### Finding the biaxial strain in the (001) plane that gives SrF2 (fluorite) a chosen band gap

The aim here is a band gap of 9.173 eV for SrF2 (fluorite), to within 0.020 eV, by adjusting the biaxial strain in the (001) plane. Each trial is a calculation with HSE06 in VASP. These calculations start from structures that had already been relaxed, using LDA rather than the method applied here. It helps to keep in mind that the calculations cover just -1.5, 0, +1.5 and +3 %, and nothing beyond these settings.

At 0 %, the starting point, the result is 9.394 eV. That is too high, and a single run does not show which way to move, so a second run is made at −1.5 %. It gives 9.448 eV.

The result went in the wrong direction, so the search switches to the other side, at +1.5 %, which gives 9.184 eV. This result is within the tolerance, which brings the search to an end.